### Finding the biaxial strain in the (001) plane that gives ErS (zinc blende) a chosen mean nearest-neighbour distance

We asked at which biaxial strain in the (001) plane the mean nearest-neighbour distance of ErS (zinc blende) reaches 2.691 Å, to within 0.001 Å, and answered this with PBE calculations in VASP 6.6.1. Runs could be performed only at -2.25, -1.5, -0.75 and 0 %.

The search begins at 0 %, with a result of 2.694 Å.
Our value is too high. We know that stretching a crystal usually moves its atoms apart, so the next setting to try is -1.5 %, and it yields 2.688 Å.
Fitting a straight line to the last two points gives an estimate of about -0.75 %. The next run is at the nearest available setting, -0.75 %, and gives 2.691 Å.
With this, the target of 2.691 Å is met within the tolerance, and the search is finished after three runs.